Matching of a target density within a set of crystals that contain scandium

The task is to identify which of 9 crystals that contain scandium has a density of 6.87 g/cm³ within 0.10 g/cm³. Candidates are calculated one after another with PET-OMat-S, using UPET. The table below summarizes the mean atomic mass of each candidate, which does not need to be calculated.

| candidate | mean atomic mass (u) |
|---|---|
| ScAlIn2N4 (P2/m) | 44.7 |
| LaYSc2O6 (I-42m) | 41.4 |
| MgSc2C2 (P-6m2) | 27.6 |
| Sc6NiTe2 (P-62m) | 64.8 |
| ScCd2AsO6 (P4/mmm) | 44.1 |
| Sc2NiSe4 (spinel) | 66.4 |
| ScVO4 (I4_1/amd) | 26.6 |
| YScPb (I4/mmm) | 113.7 |
| Sc5GaN6 (P-62m) | 31.5 |

Among crystals that contain scandium, earlier results indicate that the density is mostly higher where the mean atomic mass is higher. This trend was used in selecting candidates.

1. For LaYSc2O6, the first candidate, the density is calculated to be 5.28 g/cm³.
2. A crystal with a higher mean atomic mass is required because the result lies below the target. Sc6NiTe2, with a mean atomic mass of 64.8 u, is calculated next and gives 4.94 g/cm³.
3. For Sc6NiTe2, the deviation from the target increased rather than decreased, indicating that the mean atomic mass does not fully account for the result. The search proceeds nonetheless. Since the value is too low, the search moves to a higher mean atomic mass. For YScPb, with 113.7 u, 6.85 g/cm³ is obtained.

This is within the tolerance of the target, 6.87 g/cm³, and this crystal is therefore identified as the one sought. The search ended after three runs.